This search looks for the strain along [010] under uniaxial stress that gives ScAl2GaN4 (Cm) a density of 4.02 g/cm³. The tolerance is 0.01 g/cm³. Each run uses PBEsol in VASP. Only -4.5, -3, -1.5 and 0 % can be used. Other settings are not available for runs.

A first calculation at −3 % gives 4.08 g/cm³.

The value so far is too high. It is known that stretching a crystal usually lowers its density. The next setting is therefore 0 %. It gives 4.02 g/cm³. This lies within the tolerance. The search took two runs.